# Locating a target minimum direct gap within crystals that contain selenium

Among 15 crystals that contain selenium, a crystal with a minimum direct gap of 0.71 eV (tolerance 0.05 eV) is sought. Each candidate is calculated separately with PBE+D3(BJ) in Quantum ESPRESSO 7.5. For guidance, the previously known mean atomic mass of each candidate is listed.

| candidate | structure | mean atomic mass (u) |
|---|---|---|
| Ga6In2Se5S3 | P3m1 | 71.2 |
| ZnSe | P6_222 | 72.2 |
| Se3Cl2 | P2_1/c | 61.6 |
| SnSeS | P6_3mc | 76.6 |
| In4Se3S | C2/m | 91.0 |
| BiSb3Te2Se4 | Pm | 114.5 |
| Ge2SnSe3S3 | P31m | 66.3 |
| CaSe2 | I4/mmm | 66.0 |
| GaIn3Se2S2 | P3m1 | 79.5 |
| In8Te3Se3S2 | Pm | 100.1 |
| TeSe5 | C2 | 87.1 |
| Bi2SeO2 | R-3m | 105.8 |
| Bi2Sb2Se3S3 | R3m | 99.5 |
| Na4SrSe2F2 | P4/mmm | 41.7 |
| MgHgTeSe | R3m | 107.9 |

In earlier results for crystals that contain selenium, crystals with a higher mean atomic mass mostly had a smaller minimum direct gap, and this is used to direct the search.

The first candidate is TeSe5. Its minimum direct gap is 0.37 eV. Below target. Selecting a lower mean atomic mass: ZnSe, mean atomic mass 72.2 u, result 0.74 eV. This crystal is the one sought, and the search ends.